Screening crystals that contain cadmium for a target minimum direct gap

Problem: which of 13 crystals that contain cadmium has a minimum direct gap of 0.500 eV, within 0.100 eV? The minimum direct gap is calculated for one candidate at a time with PBEsol in Quantum ESPRESSO. Earlier calculations give the following values of formation energy for the candidates.

```
candidate   structure  formation energy (eV/atom)
CdCo2SnO6          R3                      −1.206
ScInCd3O6         R3m                      −1.677
CrCdO4       I4_1/amd                      −1.571
Mg2Cd3O5        I-4m2                      −1.641
MgZn2CdTe4         Pm                      −0.472
MgZn3CdSe5        R3m                      −0.730
LaScCdO4         I4mm                      −2.259
CdHgSnSe4         I-4                      −0.351
CdF2           rutile                      −2.134
CdPb3Te3Se       Amm2                      −0.361
Zn2CdHgTe4        R3m                      −0.296
ZnCdW2O8           P2                      −1.927
Ti2CdSnO6          R3                      −2.331
```

Here we rely on earlier results for crystals that contain cadmium, in which a higher formation energy mostly goes together with a smaller minimum direct gap.

For Ti2CdSnO6, the first candidate, the result is 1.852 eV. To bring the result down, the search picks a crystal with a higher formation energy: CdCo2SnO6 (−1.206 eV/atom). It gives 0.785 eV. A straight line through the last two results puts the target at a formation energy of about −0.906 eV/atom. Of the remaining candidates, MgZn3CdSe5 (−0.730 eV/atom) comes nearest and gives 0.901 eV. Contrary to expectation, MgZn3CdSe5 takes us further from the target, a sign that formation energy is not all that counts. We continue searching. To bring the value down, CdPb3Te3Se is calculated (formation energy −0.361 eV/atom, higher): 0.463 eV. This is the crystal we were looking for, so the search ends.